The target is an elastic constant C11 of 142.7 GPa, within 10.0 GPa, among 13 crystals of space group P-4m2. We evaluate the candidates singly with SevenNet-l3i5 in SevenNet. The following table collects the volume per atom of the candidates, taken from earlier calculations.

```
candidate,volume per atom (Å³)
GeSn2C,22.329
GaInAs2,26.702
Ga2SbP,24.936
GaInN2,13.822
Fe3Pd3Pt2,14.091
Zn5CuO6,12.298
GeSnC14,7.598
GaInBi2,36.544
GaInP2,23.539
Nb4Ni3P8,13.811
Mg3Ni8Pd,12.987
GaInSb2,33.107
GaAlP2,20.821
```

The choice follows a trend in earlier results for crystals of space group P-4m2: a larger volume per atom usually comes with a lower elastic constant C11.

1. For Zn5CuO6, the first candidate, we obtain an elastic constant C11 of 188.7 GPa.
2. The result exceeds the target. We therefore pick Fe3Pd3Pt2, whose volume per atom is larger at 14.091 Å³, and obtain 136.2 GPa.

This crystal is the one the search looks for, so it ends here.